## Search over biaxial strain in the (0001) plane for a set mean nearest-neighbour distance in AlInO3 (R3)

Question: which biaxial strain in the (0001) plane brings the mean nearest-neighbour distance of AlInO3 (R3) to 1.9742 Å, within 0.0010 Å? Method: MACE-MPA-0 in MACE. Only 0, +0.75, +1.5 and +2.25 % can be used as settings.

The first calculation is done at 0 %. It gives 1.9661 Å. A value that is too low calls for a change of setting. It is known that stretching a crystal usually moves its atoms apart. This points to +0.75 %. With +0.75 %, the value is 1.9745 Å. This lies close enough to the target of 1.9742 Å. The search stops after two runs. Interpolation between the runs puts an exact value of 1.9742 Å at about +0.723 %.